Our task is to find, among 11 crystals of the CsCl type, a crystal whose shear modulus is 32.2 GPa, within 2.0 GPa. We use optB88-vdW in VASP 6.6.1 and calculate one candidate after another. Before we start, it helps to look at the volume per atom of each candidate. These values come from earlier calculations:

| candidate | volume per atom (Å³) |
|---|---|
| MgAg | 18.167 |
| MnRh | 13.828 |
| AlCo | 11.500 |
| ScCd | 21.779 |
| AlRh | 13.510 |
| ScCu | 17.016 |
| TaMo | 16.825 |
| ScAl | 19.146 |
| AlNi | 12.038 |
| FeRh | 13.500 |
| MgAu | 17.821 |

To choose well, we use what earlier results show for crystals of the CsCl type, namely that a larger volume per atom mostly comes with a lower shear modulus.

1. Our first candidate, AlRh, gives 86.6 GPa.
2. That is too high, so next we try a crystal with a larger volume per atom: ScAl, whose volume per atom is 19.146 Å³. It gives 38.3 GPa.
3. Since the result is too high, the next candidate should have a larger volume per atom. We take ScCd (21.779 Å³) and get 33.4 GPa.

This is the one we were after, with the target of 32.2 GPa met, and the search ends after three runs.